### Finding the biaxial strain in the (0001) plane that gives SiC (R3m) the wanted volume per atom

This search looks for the biaxial strain in the (0001) plane at which the volume per atom of SiC (R3m) hits 10.93 Å³ to within 0.05 Å³, using Tersoff as implemented in LAMMPS. Runs are possible only at -3, -1.5, 0, +1.5 and +3 %.

We start at 0 % and get 10.36 Å³. Our last value was too low, and since stretching a crystal usually gives it more volume, we know where to look next. The run at +1.5 % gives 10.63 Å³.

A straight line through the last two runs reaches the target at about +3.2 %. The nearest setting we can use is +3 %, and it gives 10.92 Å³. That meets the target of 10.93 Å³ within the tolerance, so no further runs are needed.